Goal: a strain normal to the plane of −1.230 % ± 0.100 % for CsRbH2 (P4/mmm), by varying the biaxial strain in the (110) plane. Calculations: PBEsol, Quantum ESPRESSO. Runs can be made at -2.4, -1.2, +1.2 and +2.4 % only.

The run at −1.2 % comes out at 0.605 %. So far the value is too high, and a crystal that is stretched in a plane usually gets thinner across it. This points to +1.2 %, giving −0.608 %. A straight line through the last two runs reaches the target near +2.4 %. The nearest available setting, +2.4 %, gives −1.216 %. This is within the tolerance of the target, so the search ends.